Data on CuSe2 (Pnnm): mean nearest-neighbour distance versus thickness of a film with (100) faces

Calculations with PBEsol in VASP 6.6.1 were used to determine at which thickness of a film with (100) faces the mean nearest-neighbour distance of CuSe2 (Pnnm) comes to 2.361 Å, within 0.001 Å. Runs are available at 5, 7.4, 9.9 and 12.4 Å and at no other settings, which means the setting in question can only be one of these.

Starting at 12.4 Å, the calculation gives 2.385 Å.

With the first run placed at an extreme setting and its result too high, the remaining choices all lay on one side of it. The search therefore continued with 9.9 Å, and the result there was 2.382 Å.

The result moved toward the target without reaching it, so the search goes on to 7.4 Å, where the value is 2.367 Å.

The change went the right way but fell short, and a run further along, at 5 Å, yields 2.361 Å.

The result is within the tolerance of the target, which concludes the search.

The following table gathers these runs, ordered as they were performed.

\begin{tabular}{lr}
\hline
thickness (Å) & mean nearest-neighbour distance (Å) \\
\hline
12.4 & 2.385 \\
9.9 & 2.382 \\
7.4 & 2.367 \\
5 & 2.361 \\
\hline
\end{tabular}